Calculations with PBEsol in VASP 6.6.1 are used to determine the biaxial strain in the (0001) plane at which the density of Hf3Ru3BiAs2 (P3) equals 12.64 g/cm³, within 0.03 g/cm³. Calculations can be carried out at the following settings only: 0, +1.5, +3 and +4.5 %.

A starting value of 12.97 g/cm³ is obtained at 0 %.

It is known that stretching a crystal usually lowers its density. With the current value too high, the setting is therefore moved to +1.5 %, and 12.79 g/cm³ is obtained.

A straight-line estimate from the last two runs gives approximately +2.7 %. The nearest possible setting, +3 %, is taken, and a value of 12.62 g/cm³ results.

Since this lies within the tolerance, no further run is needed.